This entry looks for the strain along [001] under uniaxial stress at which TeSe5 (P1) has a band gap of 0.33 eV, within 0.01 eV. The runs use PBE in Quantum ESPRESSO. All calculations start from structures that had been relaxed with PBEsol. No setting other than -3, -2, -1 and 0 % is open for a run.

Starting at −3 % gives a value of 0.43 eV. The first run sat at the edge of the available settings. It came out too high. Settings on only one side are left to try. The run with −1 % gives 0.33 eV. That is within the allowed distance from 0.33 eV. The search is complete.